Finding the biaxial strain in the (010) plane for a set density in Ga3SeS2 (C2/m)

Runs with PBE+D3(BJ) in the unnamed plane-wave code determine the biaxial strain in the (010) plane at which Ga3SeS2 (C2/m) has a density of 4.31 g/cm³, within 0.01 g/cm³. Only the settings -0.8, 0, +0.8 and +1.6 % are available for this search.

At +0.8 %, the first calculation gives 4.26 g/cm³. The value so far is too low. Since stretching a crystal usually lowers its density, the search moves to -0.8 %, which gives 4.37 g/cm³. By a linear estimate from the last two runs, the target lies at about +0.07 %. At the nearest setting, 0 %, the result is 4.31 g/cm³. With this result inside the tolerance, the search concludes after three runs.

The runs above are summarized in the next table, in the order in which they took place.

```
strain (%),density (g/cm³)
0.8,4.26
-0.8,4.37
0,4.31
```